## Mean nearest-neighbour distance of GaIn5Sb4P2 (Cm) as a function of biaxial strain in the (001) plane

The biaxial strain in the (001) plane at which GaIn5Sb4P2 (Cm) attains a mean nearest-neighbour distance of 2.638 Å, within 0.002 Å, is sought through calculations with PBE in VASP 6.6.1. The computed data cover only the settings -2, -1, 0, +1 and +2 %.

At 0 % the result is 2.660 Å.
With the current value too high, the search moves to -1 %, because stretching a crystal usually moves its atoms apart. This setting gives 2.650 Å.
A straight line through the last two runs reaches the target at about -2.2 %, and the nearest available setting, -2 %, gives 2.638 Å.
The target of 2.638 Å is thus met within the tolerance.